**Matching a target formation energy within crystals that contain tungsten**

Among 16 crystals that contain tungsten, I searched for one with a formation energy of -0.760 eV/atom, to within 0.020 eV/atom, calculating candidates one by one with PBE+D3(BJ) in VASP 6.6.1. The mean atomic mass is already known for every candidate and is listed below.

| candidate | mean atomic mass (u) |
|---|---|
| NbW2SeS5 (Cm) | 78 |
| WSnSeS3 (P3m1) | 80 |
| W4Se5S3 (P3m1) | 102 |
| ZrAg2WS4 (P3m1) | 77 |
| NbWSe4 (Cm) | 99 |
| Nb2W2Se3S5 (Pm) | 79 |
| WMo3Se8 (Pm) | 92 |
| TaNbWSe2S4 (Cm) | 83 |
| V3WSe4S4 (P-6m2) | 65 |
| Ti2WMoS8 (Pmm2) | 53 |
| W2Sn2SeS7 (Pm) | 76 |
| ZrWSeS3 (P3m1) | 75 |
| VWMo2S8 (Cm) | 57 |
| VWTe2S2 (P-6m2) | 92 |
| NbWSe3S (P3m1) | 91 |
| W4Mo3SnS16 (P-6m2) | 69 |

Among crystals that contain tungsten, a higher mean atomic mass has mostly gone with a higher formation energy in earlier results, so I let that guide which candidate to try.

I start with ZrWSeS3, which gives -1.018 eV/atom. That is too low, so I take a crystal with a higher mean atomic mass: WMo3Se8, with 92 u. It gives -0.532 eV/atom. Drawing a straight line through the two most recent results, the target corresponds to a mean atomic mass of roughly 84 u. Of the candidates left, TaNbWSe2S4 (83 u) is nearest, and its result is -0.977 eV/atom. The last two results define a straight line that reaches the target at a mean atomic mass of about 87 u. Of the candidates not yet calculated, NbWSe3S (91 u) is closest, and its result is -0.769 eV/atom. This is the crystal I was looking for.